# Search for the biaxial strain in the plane normal to [001] that gives SiGe (wurtzite) the wanted width of the top valence band

For SiGe (wurtzite), the biaxial strain in the plane normal to [001] was sought at which the calculated width of the top valence band equals 3.65 eV within 0.01 eV. All runs used r2SCAN in the unnamed code. Runs are restricted to -0.41, 0, +0.33 and +0.81 %.

The first run, at 0 %, gives 3.59 eV. With the result too low and no direction yet known, a second calculation at +0.33 % gives 3.55 eV. A linear estimate from the last two points puts the target near −0.49 %, so the next run is at −0.41 %, the closest available setting. It yields 3.65 eV. The result meets the target of 3.65 eV within the tolerance, which ends the search.